Below, 10 crystals that contain arsenic are examined one at a time until one has a shear modulus within 1 GPa of 25 GPa. Each shear modulus is calculated with SevenNet-0+D3(BJ) in SevenNet 0.13.0.

The formation energy of each candidate is known from earlier calculations and is listed below.

```
candidate           formation energy (eV/atom)
AlHgAsSe (R3m)                           −0.32
In2BiAs (P-4m2)                           0.00
Al4SbAs3 (Cm)                            −0.34
Al2SbAs (Pmm2)                           −0.25
AlIn6As6P (Cm)                           −0.21
Al5As4P (R3m)                            −0.46
ZnGa2SiAs4 (I-42m)                       −0.23
Bi3As5O12 (P1)                           −1.26
ScNbAs2 (P-6m2)                          −0.97
Ba2TaAsO6 (Fm-3m)                        −2.55
```

In earlier results for crystals that contain arsenic, the shear modulus was mostly lower when the formation energy was higher. The next candidate is chosen with this in mind.

Starting with Ba2TaAsO6, we obtain 62 GPa. The result lies above the target, so the search moves to a higher formation energy. Al5As4P, at −0.46 eV/atom, gives 34 GPa. Since the result exceeds the target, the next choice is In2BiAs, whose formation energy of 0.00 eV/atom is higher. It yields 9 GPa. A linear estimate from the last two results points to a formation energy of about −0.29 eV/atom. The closest candidate left is AlHgAsSe, at −0.32 eV/atom. It gives 18 GPa. Drawing a straight line through the last two results, we expect the target near a formation energy of −0.57 eV/atom. Al4SbAs3, with −0.34 eV/atom, is the nearest remaining candidate and gives 27 GPa. No candidate was found. Going by the results collected and the rule used to choose candidates, a crystal that meets the target would have a formation energy between −0.34 eV/atom and −0.32 eV/atom. None of the candidates still untried falls there. The best result, 27 GPa, belongs to Al4SbAs3.